# Searching among crystals of space group P-3m1 for a target formation energy

Among 12 crystals of space group P-3m1, we look for a formation energy of -0.4562 eV/atom, allowing a tolerance of 0.0700 eV/atom. The formation energy is computed with PBEsol in VASP, one candidate at a time.

The mean atomic mass of each candidate is already known and is listed below.

```
candidate,mean atomic mass (u)
In3Pd2,111.5
KEuAg2As2,92.8
ScInAg2O4,54.9
MnCo2,57.6
Ti5VC4,33.8
Ba2SrZrTi2O9,46.2
Rb2Hg7,175.0
Sr2TiSnS6,53.4
Re2MoO9,51.0
AgAu3,174.7
KAuO2,67.0
Y2InN3,55.8
```

Earlier results for crystals of space group P-3m1 show that those with a higher mean atomic mass mostly have a higher formation energy. This tendency guides the choice among the candidates. The search begins with Ba2SrZrTi2O9. Its formation energy is -3.3104 eV/atom. This is too low, so a crystal with a higher mean atomic mass comes next: Rb2Hg7, whose mean atomic mass is 175.0 u. It gives -0.2241 eV/atom. From the last two results, a linear estimate suggests a mean atomic mass of about 165.3 u. We therefore calculate AgAu3, whose mean atomic mass of 174.7 u is the closest left, and obtain -0.0261 eV/atom. Contrary to the rule of thumb, AgAu3 takes the result further from the target. The mean atomic mass evidently does not decide alone, and we continue. Since the result is too high, the next candidate should have a lower mean atomic mass. We choose In3Pd2, with 111.5 u, and obtain -0.4971 eV/atom. This crystal matches the target of -0.4562 eV/atom within the tolerance and is the one that was looked for.